Which of these 11 crystals that contain zinc reaches a bulk modulus of 146.88 GPa (within 5.00 GPa)? We check one candidate after another with SevenNet-l3i5 calculations in SevenNet 0.13.0.

We start from the formation energy of the candidates, which earlier calculations have already provided.

```
candidate        structure  formation energy (eV/atom)
ZnHgAsBr              P3m1                      -0.280
Sc2Zn3O6               R3m                      -2.326
MgZnSe2               Cmmm                      -0.932
Zn3Cd2Te2S3            R3m                      -0.551
ZnCdCu2O4               Pm                      -0.753
Mn2ZnPt             P4/mmm                      -0.223
ZnPbPF              P4/nmm                      -0.946
ZnCuO2              P4/mmm                      -0.652
Mg5ZnAl2              Amm2                      -0.004
CaHf4Zn2SnO12         Immm                      -2.752
ZnS            zinc blende                      -0.819
```

For crystals that contain zinc, earlier results suggest that the formation energy and the bulk modulus tend to move in opposite directions: a higher formation energy mostly means a lower bulk modulus. That guides which candidate to try.

The first candidate is ZnPbPF, and its bulk modulus comes out as 67.55 GPa. Since that falls short, we go for a lower formation energy. Sc2Zn3O6, with a formation energy of -2.326 eV/atom, gives 141.36 GPa. Drawing a straight line through the last two points, the target should be near a formation energy of -2.429 eV/atom. We take CaHf4Zn2SnO12 (-2.752 eV/atom), the nearest one left, and get 174.54 GPa. The search ends here. From the numbers so far and the rule guiding the search, the crystal we want needs a formation energy somewhere between -2.752 eV/atom and -2.326 eV/atom. None of the candidates still untested falls in that range, so we are stopping. The best we saw was Sc2Zn3O6, with 141.36 GPa.